Determination of the strain along [11-20] under uniaxial stress that yields a prescribed transverse strain in AlN (wurtzite)

The strain along [11-20] under uniaxial stress at which the transverse strain of AlN (wurtzite) reaches 0.358 %, within 0.040 %, is sought here by calculations with PBEsol in Quantum ESPRESSO 7.5. The settings considered here are restricted to -1.5, -0.75, +0.75 and +1.5 %.

An initial run is made at +1.5 % and results in −0.387 %. It is known that a crystal that is stretched in one direction usually shrinks across it. With the current value too low, the calculation was therefore repeated at +0.75 %, which yielded −0.191 %. A straight line through the last two runs reaches the target at about −1.35 %. The nearest available setting, −1.5 %, gives 0.373 %. The result is therefore sufficiently close to the target of 0.358 %, and no further runs were needed.